# Si5Ge3 (Cm): density of states near the Fermi level as controlled by share of Si replaced by Sn

The aim is to find the share of Si replaced by Sn at which Si5Ge3 (Cm) has a density of states near the Fermi level of 0.092 states/eV per atom (tolerance 0.003 states/eV per atom). Calculations were run with PBE in GPAW. The available settings are limited to 40, 60, 80 and 100 %.

A first calculation at 40 % returns 0.086 states/eV per atom. An undershoot at the very first run, which used the outermost setting, leaves a single direction open. Moving one step in that direction, to 80 %, gives 0.132 states/eV per atom. The target lies between the results at 40 % and 80 %, so 60 %, between the two, is tried next. It gives 0.093 states/eV per atom. This meets the target within the tolerance, and the search finished after three runs.